### Screening crystals that contain iron by quasiparticle mass enhancement

Here the question is which of 11 crystals that contain iron reaches a quasiparticle mass enhancement of 2.1, within 0.1. We answer it by calculating one candidate after another with PBEsol+DMFT in w2dynamics 1.1.5 on the bands of Quantum ESPRESSO 7.5. The crystal structures rest on a relaxation with PBEsol, carried out before the present calculations. DMFT describes the paramagnet at 600 K. The following table reports the maximum instantaneous d-shell moment of each candidate as known from earlier calculations.

```
candidate	max. instantaneous moment of a d shell (μB)
TaFe3 (Cu3Au type)	1.9
TaNb3Fe12 (Im-3m)	1.9
GaFe6Ge2 (P-62m)	2.2
FeP (I4/mmm)	2.0
Mn3Fe (Fm-3m)	2.5
Mn2FeNi (P2/m)	2.5
MnFeB (P4/mbm)	2.0
FeNiAs (P-62m)	2.1
YFe2 (cubic Laves)	2.1
FePb (P6/mmm)	2.3
FeSe (NiAs type)	2.2
```

The choice follows a trend from earlier results for crystals that contain iron: those with a larger maximum instantaneous d-shell moment mostly have a larger quasiparticle mass enhancement. First in line is FeNiAs, with a calculated quasiparticle mass enhancement of 3.1. The value lies above the target, and TaNb3Fe12, with a smaller maximum instantaneous d-shell moment of 1.9 μB, comes next. The calculation yields 2.1. This crystal fits the target of 2.1, and the search concludes after two runs in total.